Question: at which share of P replaced by As does the volume per atom of AlP (zinc blende) reach 20.56 Å³, within 0.10 Å³? Calculations with PET-MAD-S 1.6 in UPET 0.3.1 answer it. Runs are available only at 0, 25, 50, 75 and 100 %.

At 100 %, the first run gives 22.93 Å³. Since the first value was too high and came from an end setting, the search can only move one way. It moves to 50 %, which gives 21.70 Å³. A straight line through the two latest runs meets the target at about 4 %. At 0 %, the nearest setting, the run gives 20.52 Å³. That is close enough to 20.56 Å³. Search done after three runs.